Target: a mean nearest-neighbour distance of 1.7841 Å for Si3Ge3N8 (P-6), within 0.0007 Å. Setting: biaxial strain in the (0001) plane. Method: optB88-vdW in CP2K. Calculations are available only at 0, +0.5, +1 and +1.5 %.

Run one uses 0 % and gives 1.7752 Å. The value so far is too low. Since stretching a crystal usually moves its atoms apart, the next run uses +0.5 %. It gives 1.7797 Å. A straight line through the last two runs reaches the target at about +0.99 %. The nearest available setting is +1 %. It gives 1.7841 Å. The tolerance is met, and the search ends here.

Below, the runs appear in the order in which they were carried out.

| strain (%) | mean nearest-neighbour distance (Å) |
|---|---|
| 0 | 1.7752 |
| 0.5 | 1.7797 |
| 1 | 1.7841 |